The question is which of 11 crystals that contain boron has a transverse speed of sound of 3.77 km/s, within 0.09 km/s. The transverse speed of sound is calculated with PET-OMat-S in UPET, one candidate at a time.

The volume per atom of each candidate is known from earlier calculations and is listed in the following table.

```
candidate  structure  volume per atom (Å³)
YPd4B         P6/mmm                16.186
Mo3B            Cmcm                13.237
MnRhB2P2          Pm                11.144
Ga2BSbAs2       P3m1                21.950
Nb3VB4            Pm                11.029
MnFe2CoB4         Pm                 8.022
In2BP3         I-4m2                20.687
AlB2PN2         P3m1                 9.608
Fe3CoB4       C222_1                 7.939
Al2GaBN4         I-4                 9.581
ScNi3B2       P6/mmm                10.451
```

The choice was guided by earlier results for crystals that contain boron, in which a larger volume per atom usually accompanied a lower transverse speed of sound. The initial candidate, AlB2PN2, has a calculated transverse speed of sound of 4.61 km/s. This is too high, so a crystal with a larger volume per atom is taken next: Mo3B, with a volume per atom of 13.237 Å³. It gives 3.38 km/s. From the last two results, a linear estimate points to a volume per atom of about 12.086 Å³. Among the crystals not yet calculated, MnRhB2P2 lies nearest, at 11.144 Å³, and gives 3.81 km/s. Its result meets the target of 3.77 km/s within the tolerance, which identifies it as the crystal sought.